Task: find the biaxial strain in the (001) plane at which TiWSi4 (Amm2) has a mean nearest-neighbour distance of 2.5912 Å, within 0.0020 Å. The runs use PBE in VASP 6.6.1. Runs are possible only at -0.8, 0, +0.8 and +1.6 %.

The calculation at +0.8 % comes first. It gives 2.5813 Å. The current value is too low. Physics tells us that stretching a crystal usually moves its atoms apart. This points to +1.6 %, which gives 2.5901 Å. This is within the tolerance. The search ends.